The aim is a formation energy of -0.2275 eV/atom (within 0.0200 eV/atom) among 14 crystals that contain tungsten. SevenNet-l3i5 calculations in SevenNet treat one candidate at a time. For each candidate, the mean nearest-neighbour distance from earlier calculations is shown below.

| candidate | mean nearest-neighbour distance (Å) |
|---|---|
| AlWS4 (Cmmm) | 2.3502 |
| VW4N5 (I4/m) | 2.0661 |
| CoPtW2 (Pmm2) | 2.6943 |
| Ta3WC4 (C2/m) | 2.2118 |
| WN (P6_3mc) | 2.1662 |
| WMoC2 (Pmm2) | 2.1986 |
| Ta2Co9W (P-3m1) | 2.5308 |
| Ta2W2Mo2As5P (Cm) | 2.5489 |
| TaAlWMo (F-43m) | 2.7478 |
| NbGa2W5 (P-4m2) | 2.5890 |
| Nb2WMo3 (Cmm2) | 2.7504 |
| Fe2WB3 (C2/m) | 1.9803 |
| WGe (Pmma) | 2.7090 |
| TaW (Cmmm) | 2.7898 |

Among crystals that contain tungsten, a larger mean nearest-neighbour distance has mostly gone with a higher formation energy in earlier results. The choice of candidates follows this trend. We begin with CoPtW2, obtaining -0.0744 eV/atom. Next is Ta2Co9W, whose mean nearest-neighbour distance of 2.5308 Å is smaller. Its result is -0.2176 eV/atom. This identifies the crystal sought, which concludes the search.